Among 9 crystals of space group Pmn2_1 that contain tin, we search for one with a formation energy of −0.0874 eV/atom within 0.0200 eV/atom, calculating each candidate separately with PBEsol in VASP 6.6.1. Values of mean nearest-neighbour distance from earlier calculations are collected for all candidates in the following table.

```
candidate	mean nearest-neighbour distance (Å)
MoSnS5	2.25
NiCu2Sn	2.56
NiAg2Sn	2.75
PtSnSb	2.65
InCuAu2Sn4	2.73
Pd2SiSn	2.53
Cu2AgSn	2.70
OsSnTe	2.62
AuSnSb	2.71
```

The choice was guided by earlier results for crystals of space group Pmn2_1 that contain tin, among which those with a larger mean nearest-neighbour distance mostly also have a higher formation energy.

For the first candidate, PtSnSb, the result is −0.4797 eV/atom. The result is below the target, so we choose a crystal with a larger mean nearest-neighbour distance, namely InCuAu2Sn4 (2.73 Å). It gives −0.0769 eV/atom. The calculation for InCuAu2Sn4 gives −0.0769 eV/atom, which meets the target of −0.0874 eV/atom. In total, two runs were needed.